## Crystals of space group Aem2: identification of a crystal with a specified lattice parameter a

Which of 8 crystals of space group Aem2 has a lattice parameter a of 8.253 Å, within 0.030 Å? The lattice parameter a is calculated with PBEsol in GPAW 26.7.0, one candidate at a time. Candidates and their mean atomic masses, known in advance:

```
candidate,mean atomic mass (u)
GaCuTeS,73.2
CuAg2AsS4,60.3
Ag2GePbS4,78.0
ZnIn2Se4,87.3
GaInAs2,83.6
CdAg2SnSe4,95.3
AlIn3SbP3,73.3
In2CdS4,67.2
```

Previous results show that, for crystals of space group Aem2, the mean atomic masses and lattice parameters a mostly rise together: a higher mean atomic mass goes with a larger lattice parameter a. The choice was made accordingly.

The search begins with Ag2GePbS4, which gives 7.141 Å. The value falls short of the target. A higher mean atomic mass is chosen, that of CdAg2SnSe4 (95.3 u), giving 8.475 Å. By the linear estimate, the mean atomic mass should be about 92.4 u. Nearest among the remaining crystals: ZnIn2Se4, 87.3 u, giving 8.021 Å. Result after three runs: the interval from 87.3 u to 95.3 u is indicated for the mean atomic mass, but no candidate left untried lies inside it. The nearest value was 8.475 Å, found for CdAg2SnSe4. The search is recorded as ending without a match.